Calculations with PBEsol in VASP 6.6.1 serve to find the strain along [010] under uniaxial stress at which the volume per atom of ZrV3O8 (C2/m) equals 10.38 Å³ within 0.01 Å³. Runs could be performed at -3, -2, -1 and 0 % and at no other settings.

A first calculation at 0 % gives 10.41 Å³. Since stretching a crystal usually gives it more volume and the present value is too high, -1 % is the natural next setting. It yields 10.38 Å³. This falls within the tolerance, which concludes the search.